The aim is to find the biaxial strain in the (001) plane that brings the strain normal to the plane of Na2CO3 (C2/m) to −1.2 %, within 0.2 %. We answer this with PBE in VASP. The available settings are limited to -2.4, -1.2, +1.2 and +2.4 %.

We start at +2.4 % and obtain −2.2 %. We know that a crystal that is stretched in a plane usually gets thinner across it. As the present value is too low, the search continues with +1.2 % and obtains −1.1 %. This satisfies the tolerance, and the search concludes.